We look for a Debye temperature of 440.4 K, within 7.0 K, among 11 crystals of space group Pmm2 that contain phosphorus. Each candidate is calculated in turn with PET-MAD-S 1.6 in UPET 0.3.1.

Earlier calculations give the following values of volume per atom for the candidates.

```
candidate	volume per atom (Å³)
AlGa3SbP3	22.3
GaIn2AuP4	23.1
Al4SbAsP2	23.2
Ga4As3P	22.1
AlGaBiP	25.8
AlInAsP	24.2
AlInBiP	28.5
AlInSbP	27.2
Al3Ga3AsP5	20.8
GaIn5SbP5	26.1
In4SbAsP2	28.5
```

For crystals of space group Pmm2 that contain phosphorus, earlier results suggest that volume per atom and Debye temperature move in opposite directions: a larger volume per atom usually means a lower Debye temperature. This is how the candidates are chosen. Candidate 1 is AlInBiP. The calculation gives 231.7 K. Below the target. Next is Ga4As3P, with a volume per atom of 22.1 Å³, which is smaller. The calculation gives 341.4 K. The result is too low. We move to a crystal with a smaller volume per atom, Al3Ga3AsP5 (20.8 Å³), which gives 440.9 K. So this crystal meets the target 440.4 K, and no further candidates need to be checked.